The task: among 9 crystals of space group Im-3m, find one with a density of 8.3 g/cm³, give or take 0.3 g/cm³. Each candidate is calculated separately with r2SCAN, using GPAW. The table below gives the mean atomic mass of each candidate, which is known beforehand.

| candidate | mean atomic mass (u) |
|---|---|
| Ti3NbAl12 | 35.0 |
| Zr4Co7Ge6 | 71.4 |
| Ir3Ge7 | 108.5 |
| Ga4NiIr3 | 114.3 |
| In4Ni3Ag | 92.9 |
| Ca3Au8 | 154.2 |
| Cs4GePb3Br12 | 109.2 |
| CrGa4 | 66.2 |
| Te3Se | 115.4 |

Earlier results for crystals of space group Im-3m show that those with a higher mean atomic mass mostly have a higher density. We use this to guide the choice. As a first try we take In4Ni3Ag. The calculated density is 9.5 g/cm³. That's above the target. Next is Zr4Co7Ge6, whose mean atomic mass is lower at 71.4 u, and it gives 8.4 g/cm³. This crystal meets the target, and we have found it after two runs.